This search aims to find which of 13 films that contain manganese reaches a net spin moment per atom of 2.838 μB, to within 0.090 μB. The calculations use r2SCAN in the unnamed code, one crystal after another. The geometry of each crystal came from an earlier relaxation with PBE, a method other than the one used for the values here. Previous calculations supply the starting point here, namely the density of states near the Fermi level of each candidate:

```
candidate,crystal structure,film,DOS within 0.2 eV of the Fermi level (states/eV per atom)
TaMn(100),Cmmm,11.1 Å,0.96
Mn2AlSb(100),P2_1,14.8 Å,0.56
MnFe6(100),C2/m,10.1 Å,0.87
MnCr2Te6(001),–,"8 Å, Cr at the surface",0.46
MnFe3(010),Cmmm,6.0 Å,1.01
Mn2CoSi(110),F-43m,7.9 Å,0.66
MnZnPd4(010),P2_1/m,4.1 Å,0.38
MnSn2Te6(001),–,"8 Å, Sn at the surface",0.41
Mn4Al6Co5Ni5(110),–,"10 Å, Mn at the surface",0.52
MnPt3(111),Cu3Au type,11.3 Å,0.78
Mn2AlAs(100),P2_1,14.1 Å,0.51
Mn2WB4(010),Immm,6.2 Å,0.31
Mn3Ga2InNi6(10-10),P-3m1,10.8 Å,0.57
```

Among films that contain manganese, the density of states near the Fermi level and the net spin moment per atom tend to rise together in earlier results, so a higher density of states near the Fermi level points to a larger net spin moment per atom. This helps decide where to look.

For Mn2CoSi(110), the first crystal tried, the result is 2.030 μB. Being too low, the result points towards a higher density of states near the Fermi level, so MnFe6(100) is tried next. Its density of states near the Fermi level is 0.87 states/eV per atom, and it yields 2.850 μB. With that, the target of 2.838 μB is met within the tolerance, and the search has found its crystal after two runs.